There are 12 crystals that contain lithium to choose from, and the goal is a formation energy of -2.562 eV/atom within 0.100 eV/atom. Candidates are calculated in turn with PBEsol in Quantum ESPRESSO 7.5. The table lists the volume per atom for each candidate, as obtained in earlier calculations.

| candidate | volume per atom (Å³) |
|---|---|
| LiOsO3 (R-3c) | 9.8 |
| Li7Mg (Im-3m) | 20.1 |
| LiAgTe (half-Heusler) | 22.9 |
| LiHS (Pmc2_1) | 15.2 |
| Li5SbO (F-43m) | 16.3 |
| Li2La2Ge3 (Cmcm) | 21.0 |
| LiIn (Fd-3m) | 19.4 |
| Li2ZrO3 (C2/c) | 10.0 |
| LiGaTe2 (I-42d) | 29.3 |
| LiLaTa2O7 (I-4m2) | 13.4 |
| LiPO3 (R-3c) | 10.6 |
| LiNbO2 (P6_3/mmc) | 9.4 |

The choice follows a trend seen in earlier results for crystals that contain lithium: those with a larger volume per atom mostly have a higher formation energy as well.

First up is LiIn. Its formation energy comes out at -0.301 eV/atom.

That is too high, so the next pick has a smaller volume per atom: LiOsO3, with 9.8 Å³. It gives -1.424 eV/atom.

Too high. The next candidate is LiNbO2, whose volume per atom is smaller at 9.4 Å³, and it gives -2.512 eV/atom.

That result is within the tolerance of the target, so this is the crystal the search was after.